### Search for the biaxial strain in its plane at which TaS2 (single layer) reaches a set film height

At which biaxial strain in its plane does the film height of TaS2 (single layer) come to 3.060 Å, within 0.006 Å? I settle this with PET-OMAD-S calculations in UPET 0.3.1. The set of settings I can compute is fixed to -2.4, -1.2, 0, +1.2 and +2.4 %, and no other setting can be checked.

Run 1 is at 0 %. It gives 3.115 Å. Too high so far. Since a single point does not tell me the direction, I run at -1.2 % as well and obtain 3.144 Å. From a straight line through the last two results, I expect the target near +2.3 %. At +2.4 %, the nearest setting I can use, the result is 3.060 Å. With this the target is met, and I close the search after three runs.